InCuSe2 (I-42d): adjusting share of Se replaced by S to reach a prescribed lattice parameter a

This search seeks the share of Se replaced by S for which InCuSe2 (I-42d) has a lattice parameter a of 5.824 Å, with a tolerance of 0.010 Å. Each run is an HSE06 calculation performed in the unnamed code. Within this study, a crystal can be evaluated at 0, 25, 50, 75 and 100 % only.

The first run, at 100 %, gives 5.551 Å. The first run lay at the limit of the available settings, and its value is too low. Of the settings left, 50 % is taken next. The result is 5.691 Å.

The last two results, joined by a straight line, point to about 2 %. Calculation at the nearest available setting, 0 %, returns 5.830 Å. This agrees with the target of 5.824 Å within the tolerance, and the search ends after three runs.